The search seeks, among 8 films with (110) faces that contain germanium, one with a work function of 4.357 eV to within 0.050 eV, calculating each candidate in turn with PBE in VASP 6.6.1.

From earlier calculations, the candidates have the following mean nearest-neighbour distances.

```
candidate      crystal structure    film  mean nearest-neighbour distance (Å)
WMoSi3Ge(110)               P4mm   6.9 Å                                2.546
NiPdGe2(110)                Pmm2   4.8 Å                                2.447
LaPtGe(110)               I4_1md   4.6 Å                                2.592
Ni2SiGe(110)                Pmm2   9.1 Å                                2.347
TiPtGe(110)         half-Heusler   6.4 Å                                2.541
YPdGe(110)          half-Heusler  11.4 Å                                2.676
ScAuGe(110)         half-Heusler   8.9 Å                                2.684
TiSiGe(110)                 F222   8.5 Å                                2.547
```

Among films with (110) faces that contain germanium, a larger mean nearest-neighbour distance has mostly gone with a smaller work function in earlier results. The choice of candidates follows this rule.

For Ni2SiGe(110), the first candidate, the work function comes out as 4.646 eV. The value is too high. NiPdGe2(110) is calculated next, because its mean nearest-neighbour distance of 2.447 Å is larger. The result is 4.644 eV. Too high, so the search turns to a larger mean nearest-neighbour distance, choosing WMoSi3Ge(110) (2.546 Å), which gives 4.327 eV. This crystal meets the criterion, and the search concludes after three runs.